**Tuning the mean nearest-neighbour distance of MgVO3 (Cmcm) by thickness of a film with (110) faces**

We look for the thickness of a film with (110) faces that brings the mean nearest-neighbour distance of MgVO3 (Cmcm) to 1.780 Å, to within 0.003 Å, with r2SCAN calculations run in the unnamed plane-wave code. No setting other than 4.7, 9.3, 14 and 18.6 Å can be run.

The first run, at 18.6 Å, gives 1.801 Å. Since the first run, at an extreme setting, came out too high, the search can only move in one direction. 14 Å is next and yields 1.793 Å. The change helped but was not enough. At 9.3 Å, further along, the result is 1.779 Å. The result is close enough to 1.780 Å, and the search ends here.